Among 11 crystals that contain silver, which one reaches a density of 9.6 g/cm³, within 0.3 g/cm³? We calculate the density with r2SCAN in VASP, candidate by candidate.

The mean atomic mass is available for all candidates:

```
candidate           structure  mean atomic mass (u)
KAgO             half-Heusler                  54.3
Ca3Ag3AsP2                 P3                  64.5
CdAg2SiTe4                I-4                 108.3
AgRu                CsCl type                 104.5
KAgF3        cubic perovskite                  40.8
Al3InAg4Se8                C2                  78.7
Ag12Sn3Sb                Pmm2                 110.8
InCuAgAu                F-43m                 120.8
AgRe2                    Fmmm                 160.1
AlAgPt2F12                P-1                  47.1
AgPO3                     R3m                  37.4
```

The trend holds within crystals that contain silver. Earlier results link a higher mean atomic mass to a higher density in most cases. So the mean atomic mass guides the choice.

We calculate Al3InAg4Se8 first. Its density is 5.1 g/cm³.

The last result is too low. So the next candidate has a higher mean atomic mass: InCuAgAu, at 120.8 u. It gives 11.8 g/cm³.

Drawing a straight line through the last two results gives about 107.0 u for the mean atomic mass. Of those left, CdAg2SiTe4 (108.3 u) is nearest: 5.7 g/cm³.

The linear estimate from the last two results is a mean atomic mass of about 116.3 u. Among the remaining candidates, Ag12Sn3Sb is nearest, with 110.8 u. The result is 9.7 g/cm³.

The target was 9.6 g/cm³. This crystal meets it, so the search stops here.